### A target minimum direct gap among crystals of space group I-4

This exercise looks for a minimum direct gap of 4.148 eV, within 0.200 eV, among 12 crystals of space group I-4. Candidates are run one after the other with HSE06@PBE in GPAW 26.7.0. All structures had been relaxed beforehand with PBE. The following table gives the known mean atomic mass for each candidate.

```
candidate   mean atomic mass (u)
BaSrZrSnO6                    53
BAsO4                         25
Li2CdSiSe4                    59
K2ZnSiSe4                     61
Ga2CdS4                       54
Zr5SiN8                       43
SnO2                          50
Mg4NbAlO8                     25
Li2CdSiS4                     35
Al2CdTe4                      97
AlIn4P5                       64
CsP4F13                       28
```

Among crystals of space group I-4, a higher mean atomic mass has mostly gone with a smaller minimum direct gap in earlier results. The search uses this to choose candidates.

We start with Mg4NbAlO8 and obtain a minimum direct gap of 5.164 eV. We need a lower value and therefore a higher mean atomic mass. The next candidate, Li2CdSiS4 (35 u), yields 4.258 eV. This is the crystal the search was looking for.